Of 13 films that contain gallium, I want the one whose work function is 4.712 eV, within 0.050 eV. Calculations with PBE in the unnamed code are done for one candidate at a time.

The mean nearest-neighbour distance of each candidate is known from earlier calculations and is listed below.

| candidate | crystal structure | film | mean nearest-neighbour distance (Å) |
|---|---|---|---|
| Ti2AlGa(110) | – | 8 Å, Ga at the surface | 2.783 |
| GaHg2PtPb2(11-20) | R-3m | 4.7 Å | 2.757 |
| Ga3Pd7(010) | C2/m | 6.2 Å | 2.539 |
| Ga4AuPtSn4(010) | – | 12 Å, Ga at the surface | 2.740 |
| Ga3CoPt2(001) | – | 8 Å, Co at the surface | 2.459 |
| SrAl2GaSi(11-20) | P-3m1 | 8.4 Å | 2.664 |
| GaBi(100) | P4/nmm | 7.0 Å | 2.881 |
| LaGa2Ni(100) | Cmmm | 8.5 Å | 2.592 |
| Al5GaAs6(100) | C2/m | 20.0 Å | 2.606 |
| AlGa2P2N(010) | – | 12 Å, N at the surface | 2.152 |
| GaMo4S8(001) | F-43m | 14.7 Å | 2.329 |
| Ga3Ge2(10-11) | R-3m | 10.5 Å | 2.692 |
| Mn2AlGa(110) | Pmmm | 6.5 Å | 2.617 |

For films that contain gallium, those whose mean nearest-neighbour distance is larger have mostly had a work function that is smaller, according to earlier results. That guides which candidate comes next. Starting with Ga4AuPtSn4(010), the work function is 3.874 eV. The result is below the target. I turn to a crystal with a smaller mean nearest-neighbour distance, Ga3CoPt2(001) (2.459 Å), which gives 4.668 eV. This is the crystal that was looked for, so the search ends here.